### The density of crystals that contain germanium and the search for a target value

The aim is to find, among 10 crystals that contain germanium, a crystal whose density is 2.7 g/cm³ within 0.3 g/cm³. Each candidate is calculated in turn with PBE in VASP. The mean atomic mass of each candidate is already known:

```
candidate         structure  mean atomic mass (u)
GeI                    R-3m                   100
PtGe                  Fd-3m                   134
LiGeBr3    cubic perovskite                    64
GeCl3             ReO3 type                    45
RuSiGe3               P-6m2                    69
Ta2GeO                P-4m2                   113
GeBr5                P4/mmm                    79
NiGe              CsCl type                    66
GeH2               fluorite                    25
Li4TmGe              I4/mmm                    45
```

For crystals that contain germanium, earlier results show that the density is mostly higher when the mean atomic mass is higher, so the next candidate is chosen with that in mind.

1. The first calculation, for Ta2GeO, gives 10.1 g/cm³.
2. That lies above the target. Choosing a lower mean atomic mass leads to GeCl3, at 45 u, which gives 2.5 g/cm³.

This crystal is the one that was looked for, so the search ends here.